### Searching crystals of space group Cm for a given minimum optical phonon frequency

I have 11 crystals of space group Cm to choose from and want one with a minimum optical phonon frequency of 31.2 cm⁻¹, within 3.0 cm⁻¹. The minimum optical phonon frequency is calculated with PET-OMat-S in UPET, candidate by candidate.

I start from the bulk modulus of each candidate, known from earlier calculations:

```
candidate,bulk modulus (GPa)
YInB2N4,112
TaBiSe4,16
In4AuSb5,39
NbW4Si7Ge3,192
Nb4VC2N3,265
HfVO4,137
ZrTi6C2N5,251
Al5GaSb4P2,56
Ga3In2SbAs4,51
Sc4Al3N7,206
Hf3Nb3C2N4,261
```

Among crystals of space group Cm, a higher bulk modulus mostly goes with a higher minimum optical phonon frequency, as earlier results show. This tells me which candidate to try.

1. First I calculate HfVO4, which gives 99.3 cm⁻¹.
2. To bring the value down, I go to a crystal with a lower bulk modulus: TaBiSe4 (16 GPa). It gives 32.1 cm⁻¹.

This crystal meets the requirement, so no further candidates need to be checked.